Biaxial strain in the (0001) plane as a handle on the band gap of KYS2 (R-3m)

The goal is to find the biaxial strain in the (0001) plane at which the band gap for KYS2 (R-3m) comes to 2.23 eV, within 0.03 eV. I ran WC calculations in GPAW at several settings. The structures themselves come from an earlier relaxation with PBE, not with the method used here. We can only run at -3, -1.5, 0, +1.5 and +3 %, which means the closest match among those is the best we can report.

The first setting tried is +1.5 %, which gives 2.48 eV. The value is above the target, but a single run doesn't show the direction. A second run at +3 % gives 2.55 eV. A straight line through the last two runs hits the target at about −3.9 %. The nearest setting available is −3 %, which gives 2.15 eV. From the last two runs, a linear estimate gives about −1.8 %. The next run is at −1.5 %, the closest setting available, and it gives 2.28 eV. No setting hits the target here. −3 % and −1.5 % are neighbours, and 2.23 eV lies between their results, but neither lands within the tolerance. The closest is −1.5 %, with 2.28 eV. A straight line between the two results reaches 2.23 eV at about −2.1 %.